This section searches for the biaxial strain in its plane that brings the ionisation energy of TlI (single layer) to 5.534 eV, within 0.020 eV. All runs use r2SCAN+rVV10 in VASP 6.6.1. For this question, the available settings are 0, +1.5, +3 and +6 %, and we cannot compute any values in between.

At 0 %, our first run yields 5.401 eV. I start at one end of the range, and the result falls short. This leaves settings on one side only. With +1.5 %, the value becomes 5.531 eV. Since the value is within the tolerance, the search ends.